**Searching among crystals of space group P-43m for a wanted band gap**

Among 11 crystals of space group P-43m, I searched for the one whose band gap is 2.56 eV, with a tolerance of 0.10 eV. I calculated the band gap for each candidate in turn using PBE+D3(BJ) in CP2K 2026.2.

I started from the known mean atomic mass of the candidates, listed below.

\begin{tabular}{lr}
\hline
candidate & mean atomic mass (u) \\
\hline
Mg3ZnO4 & 25.3 \\
Ga4SbAs3 & 78.2 \\
AlGa3P4 & 45.0 \\
Li7AgO4 & 18.4 \\
Al4Sb3As & 68.5 \\
GaIn3As4 & 89.2 \\
Ga4AsP3 & 55.8 \\
Cu4SO & 50.4 \\
In4PN3 & 66.5 \\
In4As3P & 89.4 \\
In4Sb3As & 112.4 \\
\hline
\end{tabular}

I chose the next candidate based on earlier results for crystals of space group P-43m, where a higher mean atomic mass usually comes with a smaller band gap.

The search started with Ga4AsP3, whose band gap turned out to be 1.27 eV. This was too low, so I chose a crystal with a lower mean atomic mass next: Li7AgO4, whose mean atomic mass is 18.4 u. It gave 2.49 eV. So this is the crystal I was searching for, and I stopped at this point.